Searching crystals of space group Fm-3m for a chosen minimum optical phonon frequency

Among 14 crystals of space group Fm-3m, we look for a minimum optical phonon frequency of 41 cm⁻¹, within 5 cm⁻¹. Calculations with r2SCAN in GPAW 26.7.0 handle one candidate at a time. The following table shows the volume per atom of each candidate. These values come from earlier calculations.

| candidate | volume per atom (Å³) |
|---|---|
| Li3Bi | 19.00 |
| Cs2SnBr6 | 36.76 |
| Na3Bi | 27.53 |
| Cs2SnCl6 | 31.67 |
| Na3Hg | 27.85 |
| Li3Sb | 17.66 |
| Cs2LiLuCl6 | 28.18 |
| Cs2SnI6 | 46.16 |
| Li3Pb | 18.64 |
| K3Bi | 39.27 |
| Cs2PdBr6 | 34.68 |
| Na3P | 20.77 |
| Na3As | 22.20 |
| Cs2LiYCl6 | 28.79 |

Past calculations on crystals of space group Fm-3m point to a trend. A larger volume per atom mostly comes with a lower minimum optical phonon frequency. This guides the choice of candidates.

The first candidate is Cs2LiYCl6. Its minimum optical phonon frequency comes out at 49 cm⁻¹. This is above the target. A candidate with a larger volume per atom should help, and Cs2PdBr6 has one, at 34.68 Å³. Its result is 44 cm⁻¹. This crystal is the one the search was looking for.